## Adjusting biaxial strain in the (0001) plane to reach a target volume per atom for ZnTe (wurtzite)

We sought the biaxial strain in the (0001) plane at which the volume per atom of ZnTe (wurtzite) reaches 30.2 Å³, within 0.1 Å³, using PBE calculations in VASP 6.6.1. Runs are available at 0, +0.8, +1.6 and +2.4 % and at no other settings.

The initial setting of 0 % results in 29.5 Å³. The value obtained so far is too low. Since stretching a crystal usually gives it more volume, the next run was made at +0.8 %, which gives 29.9 Å³. A straight line through the last two runs reaches the target at about +1.40 %. The nearest available setting is +1.6 %, which gives 30.2 Å³. With the target of 30.2 Å³ now matched within the tolerance, the search ends after three runs.